To find which of 11 crystals that contain silicon reaches a density of 2.472 g/cm³ (within 0.300 g/cm³), candidates were run one by one with PET-MAD-S 1.6 in UPET.

Known values of mean atomic mass for all candidates are given in the following table.

```
candidate    structure  mean atomic mass (u)
LaAg3Si2        P6/mmm                    86
Al3Pd4Si            R3                    67
SiO2            Pna2_1                    20
LaIr3Si2        P6/mmm                   129
Ta3Si5Ge8         Pmm2                    79
Si3C              Fmm2                    24
SiGeSn2           P3m1                    85
WSiGe2O8          Immm                    40
Si7Sn               Cm                    39
ZrSiO4            Cmmm                    31
Pd2Pt2Si3Ge         Pm                    95
```

As earlier results for crystals that contain silicon show, a higher mean atomic mass usually means a higher density. Candidates are chosen with this in mind.

A first calculation for WSiGe2O8 returns 7.079 g/cm³. Next, SiO2, picked for its lower mean atomic mass of 20 u because the last value was too high. It returns 2.271 g/cm³. This is the crystal the search was looking for, so it ends here.